## Band gap of HfO2 (I4_1/amd) as a function of thickness of a film with (001) faces

For HfO2 (I4_1/amd), the aim is a band gap of 3.567 eV within 0.020 eV, reached by varying the thickness of a film with (001) faces. The runs use PBEsol in GPAW 26.7.0. Runs can be carried out at 5.2, 7.8, 10.5 and 13.1 Å, and at no other setting.

A first calculation at 7.8 Å yields 3.702 eV.

To learn which way to move from a value above the target, a second calculation is carried out at 10.5 Å. It gives 3.566 eV.

This value lies within the tolerance of the target, so the search stops here.